I tried to determine the share of S replaced by Se at which CuAg2C3S3N3 (Cm) reaches a band gap of 1.97 eV, allowing a deviation of 0.02 eV. All runs were done with PBEsol in VASP. Only 0, 33.3, 66.7 and 100 % could be used as settings in my runs.

At 66.7 %, where I began, the value came out as 1.80 eV.
The first result was too low. To see which direction would bring it up, I also calculated at 100 % and got 1.66 eV.
A straight line through the last two runs reaches the target at about 26 %. The nearest setting I could use was 33.3 %, and it gave 1.92 eV.
I had moved in the right direction but was still short of the target, so my next run was at 0 %, further along. The result was 2.04 eV.
My search ended without a suitable setting. The target of 1.97 eV falls between the results of 0 % and 33.3 %, and since these are neighbours, there is nothing in between to try. The closest result is 1.92 eV, for 33.3 %. Interpolating linearly, I would expect the target at about 19 %.